# Pressure required for a specified lattice parameter a in Na4IrO4 (I4/m)

This memo records a search for the pressure at which Na4IrO4 (I4/m) has a lattice parameter a of 6.698 Å, within 0.020 Å, using PBEsol in VASP. The set of permitted settings is 0, 5, 10 and 15 GPa. Runs outside this set are not possible.

At 5 GPa, the first result is 6.910 Å.

Status: too high. Because pressure usually shortens the lattice parameters, the search moves to 15 GPa, which yields 6.699 Å.

The result meets the target of 6.698 Å within tolerance. The search ends after two runs.